### Reaching a set volume per atom in Pt2SbAs (P-6m2) by changing the biaxial strain in the (0001) plane

The question is at which biaxial strain in the (0001) plane the volume per atom of Pt2SbAs (P-6m2) reaches 19.418 Å³, within 0.040 Å³. We answer it with PBEsol calculations in VASP. The available runs are at -2, -1, 0, +1 and +2 % only.

Run one, at 0 %: 19.151 Å³.

The value so far is too low. Since stretching a crystal usually gives it more volume, the next setting to try is +2 %, and it gives 19.654 Å³.

Drawing a line through the last two points puts the target near +1.1 %. We take +1 %, the closest option, and get 19.394 Å³.

That is inside the tolerance. No further runs are needed.